Reaching a set minimum optical phonon frequency in NiB (Cmcm) by varying the biaxial strain in the (001) plane

The question is which biaxial strain in the (001) plane gives NiB (Cmcm) a minimum optical phonon frequency of 198.59 cm⁻¹, to within 0.60 cm⁻¹. I answered it with PBEsol calculations in VASP 6.6.1. Runs are only available at 0, +1, +2 and +3 %.

Starting at 0 %: 206.23 cm⁻¹. The value from the first run, at the edge of the available settings, is too high. That leaves one direction only, and +1 % gives 203.27 cm⁻¹.

A linear estimate from the last two runs points to about +2.6 %, so I ran the nearest setting, +3 %: 194.46 cm⁻¹. The last two runs, joined by a straight line, put the target near +2.1 %. The closest available, +2 %, gives 198.92 cm⁻¹. That is close enough, so the search stops after four runs.

All runs, in the order they were made:

| strain (%) | min. optical phonon at Γ (cm⁻¹) |
|---|---|
| 0 | 206.23 |
| 1 | 203.27 |
| 3 | 194.46 |
| 2 | 198.92 |